Which of 14 crystals that contain gallium has a band gap of 1.62 eV, within 0.10 eV? We calculate the band gap for one candidate at a time, with TPSS in VASP. We did not relax the structures again. They had been relaxed with PBEsol before.

We start from the mean atomic mass, which is known for all candidates:

```
candidate    structure  mean atomic mass (u)
GaTlTeSe            Cm                   120
GaHO2           Pmn2_1                    26
Ga2InP3           P3m1                    58
Ga2InAs3          P3m1                    80
Ga2InSb3          P3m1                   103
AlGaIn2Se6          R3                    80
AlGaSbAs          Pmm2                    73
Al2GaSbAs2        Imm2                    66
AlGaB2N4            Cm                    22
GaIn3Sb4          P3m1                   113
GaAlP2            P3m1                    40
GaAlN2            P3m1                    31
Sc2GaInO6           Cm                    37
Al2GaIn5Sb8         Cm                   104
```

Earlier results hold a useful hint for crystals that contain gallium. Those with a higher mean atomic mass tend to have a smaller band gap. So the mean atomic mass guides the search.

1. The search begins with AlGaIn2Se6, which gives 0.00 eV.
2. The result is too low. A crystal with a lower mean atomic mass should help. We choose GaAlP2, at 40 u, and get 1.59 eV.

This is the crystal we want. It took two runs to find it.